Problem: at which pressure does the lattice parameter c of AlCu2Ag (R3m) reach 20.812 Å, within 0.010 Å? I answer this with PET-OMAD-S calculations in UPET. Only the following settings can be computed: 0, 1.5, 3, 4.5 and 6 GPa.

The first run, at 6 GPa, gives 20.519 Å. So far the value is too low. From physics, pressure usually shortens the lattice parameters. I therefore continue with 3 GPa, and the result is 20.658 Å.

I draw a straight line through the last two results. It meets the target near -0.3 GPa, so I run at 0 GPa, the closest setting, and get 20.814 Å. With this I have met the target of 20.812 Å after three runs.